Finding the right maximum atomic spin moment among crystals that contain tantalum

The task is to find, among 12 crystals that contain tantalum, one with a maximum atomic spin moment of 1.08 μB, give or take 0.06 μB. Candidates are calculated one by one with PBE in SIESTA. Each structure had first been relaxed with PBEsol, a separate method from that used for the calculations themselves. Here are the candidates alongside their density of states near the Fermi level, as found in earlier calculations.

```
candidate	structure	DOS within 0.2 eV of the Fermi level (states/eV per atom)
TaCo2Cu	P3m1	0.931
Ta2MnCrW2	C2/m	1.132
TaVBe2P2	P-6m2	0.758
TaMnB4	R3m	0.390
TiTaCu2	P4/mmm	1.089
TaVO4	Cmmm	0.526
NaLaTaFeO6	F-43m	0.196
TaVSe5	I4mm	0.565
HfTaCrN3	Imm2	0.397
Ti2Ta3Sn2C3	P3m1	0.758
Ta2CrN3	P-6	0.349
TaMnC	I-4m2	0.558
```

Looking at earlier results for crystals that contain tantalum, a higher density of states near the Fermi level generally comes with a smaller maximum atomic spin moment. This trend, limited to crystals that contain tantalum, shapes the search. We start with Ta2MnCrW2, which gives 0.85 μB. The last result is too low. Going to a lower density of states near the Fermi level means TiTaCu2, with 1.089 states/eV per atom, and its result is 0.16 μB. TiTaCu2 goes the wrong way, which shows that the density of states near the Fermi level alone does not decide the outcome. The search continues. To bring the value up, the next choice has a lower density of states near the Fermi level: TaVBe2P2, at 0.758 states/eV per atom, giving 1.08 μB. With 1.08 μB, TaVBe2P2 hits the target of 1.08 μB, after three runs in total.